## The biaxial strain in the (001) plane that brings NbC (rock salt) to a chosen volume per atom

This search looks for the biaxial strain in the (001) plane that gives NbC (rock salt) a volume per atom of 11.01 Å³, within 0.02 Å³. Each run is a calculation with PET-OMat-S in UPET 0.3.1. Runs were possible at a fixed set of values, namely -2.4, -1.6, -0.8 and 0 %.

The first run, at −0.8 %, gives 11.29 Å³. The result is too high. Basic physics says that stretching a crystal usually gives it more volume. This makes −2.4 % the sensible next setting. It returns 11.02 Å³. This result is close enough to the target of 11.01 Å³. The search is over after two runs.